We want the share of Mg replaced by Ba at which MgO (rock salt) has a mean nearest-neighbour distance of 2.497 Å, to within 0.030 Å. The runs use LDA in Quantum ESPRESSO. The available settings are 0, 25, 50, 75 and 100 %. There are no runs at any other setting.

The first calculation, at 0 %, yields 2.081 Å. Too low at an extreme setting means the search can only move one way. The next run uses 25 % and returns 2.368 Å. Same direction, one step further: 50 %, with 2.511 Å. Inside the tolerance. The search finishes after three runs. Interpolated between the runs, the setting for exactly 2.497 Å is about 47.6 %.

Here are all the runs from above, in the order they were done.

```
share replaced (%)  mean nearest-neighbour distance (Å)
0                                                 2.081
25                                                2.368
50                                                2.511
```